## Effective hole mass across crystals that contain magnesium: finding a crystal with a set value

The task is to find, among 12 crystals that contain magnesium, a crystal whose effective hole mass is 0.289 mₑ within 0.050 mₑ. Each candidate is computed in turn with PBE+D3 in CP2K.

The band gap of each candidate is known from earlier calculations and is listed in the table below.

```
candidate	structure	band gap (eV)
MgZn3S4	Cm	2.300
CaMgCl4	C2/m	4.639
MgGeO3	Pnma	2.537
MgZn3Se4	Cm	1.445
Ba3Mg2CdB3O9F3	R3	3.518
MgGeN2	Pna2_1	2.635
MgZn3Te4	Cm	1.221
Mg4Te3Se	P-4m2	2.079
MgZnCl4	Cmmm	3.166
MgZnSn2O4	I4mm	1.533
MgCl2	rutile	4.155
MgZn3O4	Cm	1.244
```

Since earlier results for crystals that contain magnesium show that a larger band gap mostly comes with a larger effective hole mass, the band gap serves as a guide.

The first candidate is MgZn3O4, whose effective hole mass comes out as 0.642 mₑ. To bring the result down, the search picks a crystal with a smaller band gap: MgZn3Te4 (1.221 eV). It gives 0.256 mₑ. This is the crystal we were looking for, so the search ends.